Finding the pressure that gives ScAlBi2O6 (P4/mmm) a chosen density

We want to find the pressure at which ScAlBi2O6 (P4/mmm) has a density of 8.24 g/cm³, give or take 0.01 g/cm³. To get there we run PET-OMat-S calculations in UPET. Keep in mind that runs are possible only at 0, 2, 4 and 6 GPa, and at no other setting.

The first run is at 0 GPa, and it gives 7.97 g/cm³. Here the physics tells us where to go: pressure raises the density. Our value is too low, so we step to 2 GPa and get 8.06 g/cm³.

A straight line through the two most recent points crosses the target at about 6.0 GPa. Running at the nearest setting, 6 GPa, gives 8.24 g/cm³. This is close enough to 8.24 g/cm³, and we can stop after three runs.